Target: an ionisation energy of 5.247 eV, within 0.100 eV. Candidates: 15 films with (100) faces. Each is calculated in turn with r2SCAN in VASP.

For each candidate, the band gap was calculated earlier. The table below collects these values.

```
candidate       crystal structure             film  band gap (eV)
SnPbTeSe(100)              P4/nmm            4.4 Å           1.33
Ca3H2I4(100)               I4/mmm            8.9 Å           3.75
CaZnBiF(100)               P4/nmm            8.4 Å           0.36
In5Sb2As3(100)              I-4m2            4.4 Å           1.19
K5Br2Cl3(100)                C2/m           19.9 Å           4.42
GaAlN2(100)                Pca2_1            5.4 Å           2.62
CdSb2(100)                 Pna2_1           17.0 Å           1.12
TlS(100)                   I4/mcm            7.7 Å           1.69
LaZnSbO(100)               P4/nmm            4.2 Å           0.86
Cd2SeS(100)                Pmn2_1            4.3 Å           2.39
Si5C(100)                   I-4m2  3.6 Å, H-capped           1.18
ThGeO4(100)              I4_1/amd           10.9 Å           4.34
In3As2N(100)                I-4m2            4.1 Å           0.50
BaZrS3(100)                  Pnma            3.5 Å           1.01
TiWO4(100)                 Pmn2_1            5.7 Å           0.35
```

Among films with (100) faces, a larger band gap mostly goes with a higher ionisation energy. Earlier results show this. The search uses it as a guide. The search starts with TiWO4(100). The calculated ionisation energy is 4.192 eV. The value lies below the target. So the next candidate should have a larger band gap. TlS(100) is chosen, at 1.69 eV. Its result is 6.044 eV. A straight line through the last two results puts the target at a band gap of about 1.11 eV. Among those left, CdSb2(100) comes nearest, at 1.12 eV. It gives 4.640 eV. Linear estimate: band gap of about 1.37 eV. Nearest remaining candidate: SnPbTeSe(100), at 1.33 eV. Result: 4.786 eV. Outcome: no crystal found. Range expected for the band gap: 1.33 eV to 1.69 eV. This range follows from the results so far and the search rule. No untried candidate lies within it. Closest result: 4.786 eV, obtained for SnPbTeSe(100). Runs made in total: four runs.